Pb2SeS (P4/mmm): the strain along [001] under uniaxial stress that gives the wanted maximum zone-centre phonon frequency without LO shift

At which strain along [001] under uniaxial stress does the maximum zone-centre phonon frequency without LO shift of Pb2SeS (P4/mmm) come to 113.4 cm⁻¹, within 2.0 cm⁻¹? This is determined with PBEsol in VASP 6.6.1. Calculations are available for -2, -1, 0, +1 and +2 % only.

At 0 %, the first run yields 101.7 cm⁻¹.

This is too low, and the direction of the required change is not known from one run, so a second run is made at -2 %. It gives 124.0 cm⁻¹.

A linear estimate from the last two runs places the target at about -1.0 %, so the nearest available setting, -1 %, is used. It gives 112.5 cm⁻¹.

This is within the tolerance, and the search is ended.